I searched 12 bismuth-doped crystals that contain sulfur for a change in volume per atom of 3.838 %, allowing 0.400 % either way, calculating one candidate at a time with PET-OMat-S in UPET 0.3.1.

For reference, this table shows the distance to the site's neighbours of each candidate from earlier calculations.

| candidate | crystal structure | defect | mean distance to neighbours (Å) |
|---|---|---|---|
| Pb4Se3S | Pm-3m | Bi-doped, cell of 32 atoms | 3.01 |
| Li2S | Immm | Bi-doped, +3.6% biaxial strain in the (110) plane, cell of 24 atoms | 2.72 |
| ReMoTe2S2 | Imm2 | Bi-doped, cell of 24 atoms | 2.86 |
| Cu2ZnSnS4 | I-4 | Bi-doped, cell of 32 atoms | 2.71 |
| Mg3Pb3SeS5 | P3m1 | Bi-doped, cell of 48 atoms | 2.93 |
| CoNi2S4 | I4_1/amd | Bi-doped, cell of 28 atoms | 2.59 |
| Mg4TeS3 | Pm | Bi-doped, cell of 32 atoms | 2.85 |
| Sn2PbSe2S | P3m1 | Bi-doped, cell of 24 atoms | 2.98 |
| Rb2TeS | P3 | Bi-doped, cell of 36 atoms | 2.54 |
| Al2CdS4 | spinel | Bi-doped, cell of 28 atoms | 2.65 |
| CoS | NiAs type | Bi-doped, cell of 36 atoms | 2.70 |
| MgZn4Se4S | R3m | Bi-doped, cell of 30 atoms | 2.80 |

The choice of candidates follows earlier results for bismuth-doped crystals that contain sulfur: there, those whose distance to the site's neighbours is larger mostly have a change in volume per atom that is smaller. First I calculated Bi-doped Pb4Se3S and got −0.102 %. The value lies below the target, so I went on to Bi-doped Mg4TeS3, whose distance to the site's neighbours is smaller (2.85 Å). It gave 0.283 %. Since the result was too low, the next candidate needed a smaller distance to the site's neighbours. I chose Bi-doped CoS, with 2.70 Å, and got 7.123 %. A linear estimate from the last two results points to a distance to the site's neighbours of about 2.77 Å. Among those left, Bi-doped MgZn4Se4S with 2.80 Å comes closest, and its result was 3.252 %. To bring the value up, I turned to a crystal with a smaller distance to the site's neighbours. That was Bi-doped Li2S, at 2.72 Å, which gave 2.579 %. Bi-doped Li2S did not follow the rule of thumb: its result moved away from the target. So the distance to the site's neighbours is only part of the picture, and the search continued. Since the result was too low, the next candidate needed a smaller distance to the site's neighbours. I chose Bi-doped Cu2ZnSnS4, with 2.71 Å, and got 3.840 %. Since this result is within the tolerance, I stopped here. This is the crystal the search was for.